Screening crystals of space group P2/m by density

Which of 12 crystals of space group P2/m has a density of 5.9 g/cm³, within 0.3 g/cm³? To find out, I calculated the density of the candidates one at a time with PBEsol in VASP.

The mean atomic mass is already known for every candidate and is listed below:

```
candidate	mean atomic mass (u)
IrRuMo2O8	51.10
ZrTi2CrN4	36.87
LiCrF4	22.49
Zr7HfN8	58.07
TaNb3O8	48.97
Si5C	25.41
Ti5Si3Ge2	46.88
AgAuRh2	127.66
Y6ScGaN8	47.51
Co2NiAuSn4	106.05
Al6CoCu4Ir	55.60
Ti7MoN8	33.94
```

In earlier results for crystals of space group P2/m, the mean atomic masses and densities mostly rise together, a higher mean atomic mass going with a higher density. I used this when choosing among the candidates.

The first candidate was ZrTi2CrN4, for which the density came out as 6.3 g/cm³. Since this exceeds the target, I turned to a crystal with a lower mean atomic mass, namely Si5C (25.41 u), and obtained 2.6 g/cm³. On a straight line through the two latest results, the target corresponds to a mean atomic mass of about 35.63 u. Among the remaining crystals, Ti7MoN8 is closest at 33.94 u. It gave 6.0 g/cm³. This is the crystal sought. The search took three runs in total.